The question here is at which biaxial strain in the (100) plane the in-plane stress of ScAlO3 (Cm) reaches -1.3 GPa, within 0.3 GPa. We answer it with PBEsol calculations in VASP 6.6.1. The available settings are limited to -1.5, -0.75, +0.75 and +1.5 %.

Starting at -1.5 %, the result is -2.9 GPa. Our current value is too low, and more stretching needs more tensile stress. The search therefore moves to +0.75 %, which gives 1.6 GPa.

A linear estimate from the last two runs points to about -0.70 %. The nearest setting we can use is -0.75 %, and it gives -1.5 GPa. The result is close enough to the target, so we are done after three runs.